Problem: at which strain along [010] under uniaxial stress does the volume per atom of AlIn6Sb2As5 (Cm) reach 30.64 Å³, within 0.01 Å³? We answer this with PET-OMat-S calculations in UPET 0.3.1. Calculations are available only at the following settings: -1, -0.5, 0, +0.5 and +1 %.

At 0 %, the first result is 30.50 Å³.

Physics tells us that stretching a crystal usually gives it more volume. With the current value too low, the search moves to +1 %, which gives 30.64 Å³. We have reached the target of 30.64 Å³ within the tolerance, so we stop.